Candidates: 11 crystals that contain yttrium. Wanted: a net spin moment per atom of 2.29 μB, allowing 0.09 μB. Each is calculated in turn with LDA in VASP.

Earlier calculations already give the volume per atom of every candidate. Listed below.

| candidate | structure | volume per atom (Å³) |
|---|---|---|
| YNi2Pt3 | Cmmm | 15.50 |
| Sm2YZn4Cd | R-3m | 20.42 |
| BaYFeCuO5 | P4mm | 11.92 |
| Y2Ru2O7 | Fd-3m | 11.34 |
| DyY | CsCl type | 29.21 |
| GdYO3 | P3m1 | 13.19 |
| YCrO3 | R-3c | 10.41 |
| DyY | WC type | 28.82 |
| YGa6Fe6 | Immm | 13.08 |
| RbYCuN2 | P-4m2 | 19.76 |
| DyY | R-3m | 28.55 |

Earlier results for crystals that contain yttrium show that those with a larger volume per atom mostly have a larger net spin moment per atom. Used this to choose the next candidate.

1. Run 1: GdYO3, with a net spin moment per atom of 1.40 μB.
2. Going to a larger volume per atom because the value is too low: Sm2YZn4Cd, volume per atom 20.42 Å³, result 1.50 μB.
3. Result below target. Next candidate DyY (R-3m), whose volume per atom of 28.55 Å³ is larger. It gives 2.35 μB.

Match found: this is the crystal that was looked for. Search closed.